# Search over biaxial strain in the (0001) plane for the target volume per atom of VB2 (P6/mmm)

For VB2 (P6/mmm), the biaxial strain in the (0001) plane is varied until the volume per atom equals 7.58 Å³ within 0.01 Å³. Each run is a PBEsol calculation in Quantum ESPRESSO. Only the settings -2.4, -1.6, -0.8 and 0 % can be run.

At 0 %, the first result is 7.67 Å³. Status: too high. Because stretching a crystal usually gives it more volume, the search moves to −1.6 %, which yields 7.48 Å³. From a straight line through the two latest results, the target falls at roughly −0.76 %. The closest available setting is −0.8 %. It yields 7.58 Å³. This is within tolerance of the target, and the search ends.

The following table records each run described above, in the order performed.

```
strain (%)  volume per atom (Å³)
0                           7.67
−1.6                        7.48
−0.8                        7.58
```